**Selection among indium-doped crystals by substitution energy**

The aim is to identify, among 14 indium-doped crystals, a crystal whose substitution energy is 3.720 eV within 0.100 eV. Candidates are calculated sequentially with SevenNet-0, using SevenNet 0.13.0.

Earlier calculations give the following values of change in volume per atom for the candidates.

```
candidate  crystal structure                      defect  change in volume (%)
BaPdSiGe2               I4mm  In-doped, cell of 25 atoms                 1.664
CdPb2SeS2               P3m1  In-doped, cell of 24 atoms                 0.434
Mg2SiGeO6                 R3  In-doped, cell of 40 atoms                 4.715
PbTe               rock salt  In-doped, cell of 32 atoms                −0.698
GaAl3N4               Pmc2_1  In-doped, cell of 32 atoms                 2.888
Y2Al3SiSn                 Cm  In-doped, cell of 28 atoms                −0.176
MgCuO2                P2_1/m  In-doped, cell of 32 atoms                −0.112
Sn3PbTe4                Cmmm  In-doped, cell of 32 atoms                −0.227
ZnSiN2                Pna2_1  In-doped, cell of 32 atoms                 2.724
SiGe4Sn5                 R3m  In-doped, cell of 30 atoms                −0.398
Si3Ge2                  R-3m  In-doped, cell of 30 atoms                 1.474
MgRh2O4               spinel  In-doped, cell of 56 atoms                 0.919
WN                  P6_3/mmc  In-doped, cell of 32 atoms                 0.746
ScAl               CsCl type  In-doped, cell of 32 atoms                 1.105
```

For indium-doped crystals, earlier results indicate that the substitution energy is mostly higher where the change in volume per atom is larger. This trend is used to select the next candidate.

The first calculation, for In-doped ScAl, gives 0.097 eV. As the result lies below the target, In-doped Mg2SiGeO6 is chosen next for its larger change in volume per atom of 4.715 %. It yields 5.204 eV. The result is too high. The next candidate therefore has a smaller change in volume per atom: In-doped GaAl3N4, at 2.888 %, which gives 3.690 eV. The value is within the tolerance of the target, so this is the crystal that was looked for, and three runs were needed.